The task was to find, among 12 crystals of two elements, one whose minimum direct gap was 5.950 eV within 0.100 eV. Candidates were calculated one at a time with mTASK in VASP 6.6.1. All structures had first been relaxed with r2SCAN. For guidance, the mean atomic mass was already available for every candidate, as listed.

| candidate | mean atomic mass (u) |
|---|---|
| ZnTe (zinc blende) | 96.49 |
| GaSb (P4_2/mnm) | 95.74 |
| PbCl2 (Pnma) | 92.70 |
| SnO2 (Pbca) | 50.24 |
| AlN (wurtzite) | 20.49 |
| CaF2 (fluorite) | 26.02 |
| GaN (wurtzite) | 41.87 |
| TeO3 (R-3c) | 43.90 |
| ZnO2 (Pa-3) | 32.46 |
| MgTe (NiAs type) | 75.95 |
| AlP (zinc blende) | 28.98 |
| AlN (R3m) | 20.49 |

Earlier results for crystals of two elements showed that those with a higher mean atomic mass mostly had a smaller minimum direct gap, and this guided the choice.

The search began with CaF2, at 11.316 eV. To bring the value down, we picked PbCl2, with a higher mean atomic mass of 92.70 u, and obtained 5.962 eV. This was the crystal being looked for, and the search ended there.